# Finding a crystal with a set longitudinal speed of sound among crystals of space group Pm-3m

This search runs through 12 crystals of space group Pm-3m one by one. It stops at a longitudinal speed of sound of 4.92 km/s, within 0.10 km/s. All calculations use PET-MAD-S 1.6 in UPET 0.3.1.

Earlier calculations supply the volume per atom for each candidate. The table below gives them.

| candidate | volume per atom (Å³) |
|---|---|
| Li3TlTe3 | 30.9 |
| Sr3GeSe4 | 29.1 |
| Ca3AsCl3 | 27.1 |
| La3YC | 30.3 |
| CaB6 | 10.1 |
| Ca3SbCl3 | 30.0 |
| Ta3NbC4 | 11.1 |
| Ca3PCl3 | 26.3 |
| Ca3PF3 | 21.0 |
| Sr3CdF8 | 15.4 |
| Lu4SeS3 | 20.1 |
| SrCd3F8 | 13.7 |

Earlier results for crystals of space group Pm-3m show a trend. Those with a larger volume per atom mostly have a lower longitudinal speed of sound. This guides the choice.

Ca3PCl3 is calculated first. It gives 5.89 km/s.

The result exceeds the target. So the search moves to a larger volume per atom, picking Ca3SbCl3 (30.0 Å³). The result is 4.86 km/s.

This is the crystal sought. The search ends.